A screen of crystals that contain chlorine for a chosen density

Among 11 crystals that contain chlorine, we look for a density of 5.306 g/cm³, allowing a tolerance of 0.080 g/cm³. The density is computed with GFN1-xTB in tblite, one candidate at a time. Each candidate's mean atomic mass is available beforehand and is shown below.

```
candidate  structure  mean atomic mass (u)
Ag3AuCl4       P-43m                 82.80
Ag5Cl4F       I4/mmm                 70.01
Ag2BrCl       P4/nmm                 82.77
Ag2BrCl         R-3m                 82.77
NaAg3Cl4       P-43m                 61.05
AgCl       rock salt                 71.66
AgCl       CsCl type                 71.66
CuCl2       fluorite                 44.82
Cu6Br5Cl        P31m                 68.02
AgCl        P6_3/mmc                 71.66
Cu2BrCl           Cm                 60.61
```

For crystals that contain chlorine, earlier results indicate that the density is mostly higher when the mean atomic mass is higher. The search makes use of this.

A first calculation for Ag2BrCl (P4/nmm) yields 5.842 g/cm³. With the result above the target, we continue with AgCl (rock salt), whose mean atomic mass is lower at 71.66 u. It gives 5.479 g/cm³. The last two results define a straight line that reaches the target at a mean atomic mass of about 66.37 u. The nearest candidate still available is Cu6Br5Cl, with 68.02 u, and its result is 4.731 g/cm³. From the last two results, a linear estimate suggests a mean atomic mass of about 70.82 u. We therefore calculate Ag5Cl4F, whose mean atomic mass of 70.01 u is the closest left, and obtain 5.298 g/cm³. Ag5Cl4F meets the target with 5.298 g/cm³, after four runs.